Target: a Debye temperature of 498 K, within 9 K. Candidates: 12 crystals that contain hafnium. Each is calculated in turn with PET-OMat-S in UPET 0.3.1.

The table lists the known mean atomic mass of each candidate.

| candidate | mean atomic mass (u) |
|---|---|
| Sc2ZrHf5N2 (Amm2) | 110 |
| HfTaNb2N4 (P4mm) | 75 |
| Zr2Hf3N5 (R-3m) | 79 |
| Zr2HfWO8 (P-4m2) | 56 |
| HfTiV2Mo8 (Pmm2) | 91 |
| Ba2Zr2Hf3O12 (R-3) | 62 |
| Hf2C (CdI2 type) | 123 |
| HfWO4 (Pc) | 71 |
| ZrHf2CN2 (I4/mmm) | 81 |
| ZrHfN2 (P4/nmm) | 74 |
| ZrHfNiP (P2_1/m) | 90 |
| HfNb2WSi4 (Pm) | 83 |

Among crystals that contain hafnium, a higher mean atomic mass mostly goes with a lower Debye temperature. Earlier results show this. The search uses it as a guide.

1. First, ZrHfNiP is tried. Its Debye temperature is 405 K.
2. Since the value is too low, ZrHfN2 follows. Its mean atomic mass of 74 u is lower. The calculation gives 518 K.
3. Too high. The next pick is Zr2Hf3N5, whose mean atomic mass is higher, at 79 u. It gives 504 K.

Its value meets the target of 498 K within the tolerance. The search stops with this crystal.